Searching crystals of two elements for a chosen minimum direct gap

Calculations with G0W0@LDA in ABINIT 10.8.3 search 12 crystals of two elements for a minimum direct gap of 1.734 eV, within 0.200 eV, one candidate at a time. We take the geometries from an earlier relaxation with LDA. The table below lists the mean atomic mass of each candidate, which is already known.

```
candidate    structure  mean atomic mass (u)
Rb2Te         P6_3/mmc                  99.5
AlAs       zinc blende                  51.0
Ag2O             Pn-3m                  77.2
GaAs       zinc blende                  72.3
SnC        zinc blende                  65.4
HfO2          fluorite                  70.2
AlN          NiAs type                  20.5
GaN           wurtzite                  41.9
K3Sb             Fm-3m                  59.8
GeO2             Fd-3m                  34.9
SiO2            rutile                  20.0
ZrO2          fluorite                  41.1
```

Among crystals of two elements, a higher mean atomic mass mostly goes with a smaller minimum direct gap, as earlier results show. The search uses this to pick candidates.

1. The search starts with GaAs, whose minimum direct gap comes out at 1.207 eV.
2. That is too low, so the next candidate has a lower mean atomic mass: SnC, at 65.4 u. It gives 1.621 eV.

This crystal is the one the search looks for, so the search ends.